Matching a set bulk modulus among crystals of three elements

Goal: find which of 11 crystals of three elements has a bulk modulus of 68 GPa, within 2 GPa. The bulk modulus is calculated for one candidate at a time with rVV10 in the unnamed code.

Volume per atom of each candidate, from earlier calculations:

| candidate | structure | volume per atom (Å³) |
|---|---|---|
| HfSeS | Cm | 24.327 |
| AsPTe3 | P2/m | 28.520 |
| Ga4TeSe3 | Pm | 27.273 |
| Ge3As2P | C2/m | 23.738 |
| CdSnO2 | Cmc2_1 | 15.863 |
| Bi2Te2Se | R-3m | 34.001 |
| MgAsSe3 | R-3 | 25.551 |
| Hf3Te5Se | R3 | 30.635 |
| PtSnS4 | P-3m1 | 21.329 |
| W2MoO6 | P3m1 | 11.643 |
| WMoSe6 | Amm2 | 25.611 |

Guide for the choice: in earlier results for crystals of three elements, volume per atom and bulk modulus mostly move in opposite directions, a larger volume per atom with a lower bulk modulus.

First candidate: Ge3As2P, with a bulk modulus of 37 GPa. To raise the result, the next crystal has a smaller volume per atom: W2MoO6, at 11.643 Å³. Its calculation gives 110 GPa. Since the value is too high, PtSnS4 is tried next for its larger volume per atom of 21.329 Å³. It gives 45 GPa. The last two results give a linear estimate of about 17.902 Å³ for the volume per atom. Among the remaining crystals CdSnO2 is closest, at 15.863 Å³. It gives 68 GPa. This is the crystal sought, and the search ends.